I used PET-OMat-S in UPET to find which of 12 crystals of space group P-3m1 that contain tin reaches a longitudinal speed of sound of 2.97 km/s. The tolerance was 0.06 km/s, and each run covered one candidate.

Each candidate's mean atomic mass is already available. I list them below.

| candidate | mean atomic mass (u) |
|---|---|
| Cu2AuSn3 | 113.37 |
| Zn2SnTe2Se | 97.27 |
| Zn2SnS3 | 57.61 |
| Ni2CuAuSn2 | 102.55 |
| Cd2SnS3 | 73.28 |
| AgAuSn2 | 135.56 |
| BaSn2 | 124.92 |
| CuPtSn2 | 124.01 |
| Hg2SnTe2Se | 142.34 |
| Sn3SeS2 | 83.20 |
| Ge2SnTe2Se | 99.69 |
| In4Au3Sn2 | 143.07 |

I went by a trend seen in earlier results for crystals of space group P-3m1 that contain tin. Those with a higher mean atomic mass mostly have a lower longitudinal speed of sound.

1. The search began with Ge2SnTe2Se. That gives 3.66 km/s.
2. Too high, so I picked AgAuSn2, whose mean atomic mass is higher at 135.56 u. Its result is 2.96 km/s.

This is the one. The search among the crystals stops here.